Using LDA in ABINIT 10.8.3, we calculate the minimum direct gap of candidates from a set of 12 crystals that contain caesium, one at a time, until one lies within 0.10 eV of 2.87 eV. The geometries come from an earlier relaxation with r2SCAN. Before starting, here is the mean atomic mass of every candidate, taken as known.

```
candidate                   mean atomic mass (u)
Cs2PtC2 (P-3m1)                            96.98
CsGeBr3 (cubic perovskite)                 89.05
Cs2BaSnBr2Cl4 (I4/mmm)                     82.35
CsPbI3 (cubic perovskite)                 144.16
CsAsI4 (Cmmm)                             119.24
Cs2Pb2Br3Cl3 (Pmm2)                       102.63
Cs2Ba2Br3Cl3 (Pmm2)                        88.65
Cs2AlGaS4 (C2)                             61.35
Cs2CdSeSO6 (R3m)                           53.20
Cs6CuAgO2 (P-6m2)                         100.09
Cs2SnI3Br3 (R3m)                          111.66
CsAsBr4 (Cmmm)                             87.91
```

Within crystals that contain caesium, earlier results link the two properties. Crystals with a higher mean atomic mass mostly have a smaller minimum direct gap, and we pick the next candidate with this in mind.

We start with Cs2PtC2, which gives 1.23 eV. Since the result is too low, the next candidate should have a lower mean atomic mass. We take Cs2AlGaS4 (61.35 u) and get 2.94 eV. This is the one we were looking for, found after two runs.